**Finding the biaxial strain in the (100) plane that gives SnO2 (rutile) the wanted band gap**

I looked for the biaxial strain in the (100) plane that brings the band gap of SnO2 (rutile) to 6.03 eV, within 0.02 eV, using M08-SO in VASP. Before these calculations, the structures had been relaxed with HSE06, which is another method. The calculations can only be done at 0, +1, +2 and +3 %. Any answer has to come from that set.

The first setting tried is +3 %, which gives 5.75 eV. That first value was too low, and because it came from the setting at the edge of the range, there's just one direction left to try. +2 % came next and gave 5.90 eV. The linear estimate from the last two runs is about +1.1 %. I used the nearest available setting, +1 %, and got 6.04 eV. That sits within the tolerance of the target, so no further runs are needed. Total: three runs.